Among 8 crystals that contain ruthenium, one with a minimum direct gap of 0.32 eV is sought. The tolerance is 0.08 eV. Calculations use WC in FLEUR and cover one candidate per run. The geometries come from a prior relaxation with PBEsol.

The following table gives each candidate with its mean atomic mass, known beforehand.

```
candidate  structure  mean atomic mass (u)
TiRuBi2O6        R-3                  66.3
RuSi           P2_13                  64.6
RuP2            Pnnm                  54.3
RuS2            Pa-3                  55.1
Ru2SiGe         P2_1                  75.7
Sr2RuH6        Fm-3m                  31.4
Ca2RuH6        Fm-3m                  20.8
RuSe2           Pnnm                  86.3
```

For crystals that contain ruthenium, earlier results link the mean atomic mass to the minimum direct gap. A higher mean atomic mass mostly means a smaller minimum direct gap. Candidates are chosen accordingly. The first candidate is RuS2. Its minimum direct gap comes out as 0.77 eV. Too high. The next pick is TiRuBi2O6, whose mean atomic mass is higher, at 66.3 u. It gives 0.64 eV. The value lies above the target. So the next candidate should have a higher mean atomic mass. Ru2SiGe is chosen, at 75.7 u. Its result is 0.29 eV. Its value meets the target of 0.32 eV within the tolerance. The search stops with this crystal.